### Selecting, from films that contain tantalum, a crystal of given density of states near the Fermi level

This section searches 13 films that contain tantalum for one whose density of states near the Fermi level equals 1.135 states/eV per atom, allowing a deviation of 0.040 states/eV per atom. Each candidate is calculated separately in GPAW 26.7.0 with PBE.

Previous calculations have established the mean nearest-neighbour distance of each candidate. The table below presents these values.

| candidate | crystal structure | film | mean nearest-neighbour distance (Å) |
|---|---|---|---|
| TaMo(010) | Cmmm | 11.6 Å | 2.746 |
| TaNb2C3(001) | I4/mmm | 13.5 Å | 2.179 |
| TiTaSi4(010) | P2_1/m | 7.2 Å | 2.480 |
| Ta2Si(101) | I4/mcm | 3.9 Å | 2.600 |
| TaSiGe(0001) | P3_212 | 13.4 Å | 2.610 |
| TaNbWC3(010) | Imm2 | 4.4 Å | 2.134 |
| TiTa2(001) | – | 10 Å, Ti at the surface | 2.812 |
| TaVO4(010) | Cmmm | 6.7 Å | 1.950 |
| TaCo3(111) | Cu3Au type | 10.5 Å | 2.523 |
| TaFeN2(11-20) | P-6m2 | 5.9 Å | 1.966 |
| Ta2C(10-10) | CdI2 type | 10.8 Å | 2.162 |
| ZrTaC2(001) | – | 9 Å, Ta at the surface | 2.194 |
| TaVP2(100) | Imm2 | 4.9 Å | 2.381 |

As earlier results for films that contain tantalum show, those with a larger mean nearest-neighbour distance mostly have a higher density of states near the Fermi level as well, and this relationship informs the order in which candidates are examined.

Starting with TaVO4(010), the calculated density of states near the Fermi level is 0.497 states/eV per atom.

The result is below the target, which points to a crystal with a larger mean nearest-neighbour distance. For TaVP2(100), with a mean nearest-neighbour distance of 2.381 Å, the value obtained is 1.131 states/eV per atom.

The result matches the target of 1.135 states/eV per atom within the tolerance, so this crystal is identified as the one sought.